**Co3Ni2Si10 (C2/m): biaxial strain in the (001) plane required for a given mean nearest-neighbour distance**

This report covers a search for the biaxial strain in the (001) plane that gives Co3Ni2Si10 (C2/m) a mean nearest-neighbour distance of 2.331 Å within 0.002 Å, based on PBE calculations in SIESTA. The search is confined to -2.4, -1.2, 0, +1.2 and +2.4 %, since runs are possible at these settings only.

The first run, at 0 %, gives 2.316 Å.

The result so far is too low, and stretching a crystal usually moves its atoms apart. On that basis the search continues with +2.4 %, which returns 2.330 Å.

+2.4 % gives 2.330 Å, which is within tolerance. The search is complete after two runs.